Here the task is to find, among 12 films with (010) faces that contain nickel, a crystal with a surface energy of 1.32 J/m², within 0.06 J/m². The surface energy is calculated in UPET 0.3.1 with PET-OMAD-S, candidate by candidate. Earlier calculations give the mean nearest-neighbour distance of each candidate, as listed below.

| candidate | crystal structure | film | mean nearest-neighbour distance (Å) |
|---|---|---|---|
| FeNiB2(010) | Pmc2_1 | 3.9 Å | 1.860 |
| ZrNiSi2(010) | Pmn2_1 | 11.3 Å | 2.450 |
| Ni3Pd2PtSi3(010) | Amm2 | 5.3 Å | 2.325 |
| YNi(010) | Pnma | 6.1 Å | 2.581 |
| NiPdSi2(010) | Pmn2_1 | 16.1 Å | 2.332 |
| NiPtSi2(010) | Pmc2_1 | 5.9 Å | 2.304 |
| CoNiSi2(010) | Pmc2_1 | 11.6 Å | 2.236 |
| NiGe(010) | Pnma | 5.2 Å | 2.321 |
| HfNi(010) | Cmcm | 14.6 Å | 2.592 |
| NiSi(010) | Pmmn | 9.8 Å | 2.312 |
| ZrNi(010) | Cmcm | 14.8 Å | 2.598 |
| CoNiGe2(010) | Pmc2_1 | 17.6 Å | 2.309 |

Previous results for films with (010) faces that contain nickel show mean nearest-neighbour distance and surface energy mostly moving in opposite directions, those with a larger mean nearest-neighbour distance having a lower surface energy. This guides the selection.

The search starts with Ni3Pd2PtSi3(010), which gives 1.96 J/m².

Since the value is too high, YNi(010) is chosen next for its larger mean nearest-neighbour distance of 2.581 Å. It yields 1.31 J/m².

This crystal is therefore the one sought, and the search ends.